The task is set for Zn3CdSeS3 (R3m). At which share of Zn replaced by Mg does its effective hole mass come to 0.513 mₑ, within 0.010 mₑ? Calculations with r2SCAN+rVV10 in VASP are used to answer this. Runs are possible only at 0, 33.3, 66.7 and 100 %.

A first run at 66.7 % gives 0.547 mₑ. This result is too high. To find the direction, a second run is needed. At 33.3 %, it gives 0.474 mₑ. The target of 0.513 mₑ is bracketed by 33.3 % and 66.7 %. These settings are neighbours, so nothing lies between them. Neither result is within the tolerance. 66.7 % gives the closest value, 0.547 mₑ. The estimate from a straight line between the two is about 51 %.